## Which value of the pressure gives Y3NbO7 (Cmmm) the wanted lattice parameter c

At which pressure does the lattice parameter c of Y3NbO7 (Cmmm) come to 3.780 Å, within 0.002 Å? We answered this with PET-MAD-S 1.6 calculations in UPET 0.3.1. Only 0, 5, 10 and 20 GPa are available as settings for the runs.

A first calculation at 20 GPa yields 3.758 Å.

The current result is too low. Because pressure usually shortens the lattice parameters, the search moved to 10 GPa, which gave 3.780 Å.

This is within the tolerance, and the search ends.